Among 10 crystals of space group P-6m2, I searched for one with an elastic constant C44 of 60.51 GPa, to within 2.00 GPa, calculating candidates one by one with SevenNet-0 in SevenNet.

Earlier calculations give the following volume per atom for the candidates:

| candidate | volume per atom (Å³) |
|---|---|
| Na6BiP | 27.85 |
| ScAlIn2O6 | 12.28 |
| Na2AgSbO4 | 15.63 |
| YSc2AlO6 | 12.55 |
| Ta3Cu5 | 14.64 |
| ZrMo3N4 | 10.75 |
| VMnZnAl9 | 15.52 |
| NiCuPt2 | 13.87 |
| Lu2GaInO6 | 13.12 |
| Co3Cu | 11.07 |

In earlier results for crystals of space group P-6m2, the volume per atom and the elastic constant C44 mostly move in opposite directions, with a larger volume per atom usually meaning a lower elastic constant C44. This guides my choice.

1. I start with Ta3Cu5, which gives 7.97 GPa.
2. The result is too low. Next is ZrMo3N4, whose volume per atom is smaller at 10.75 Å³, and it gives 58.79 GPa.

This is the crystal I was looking for.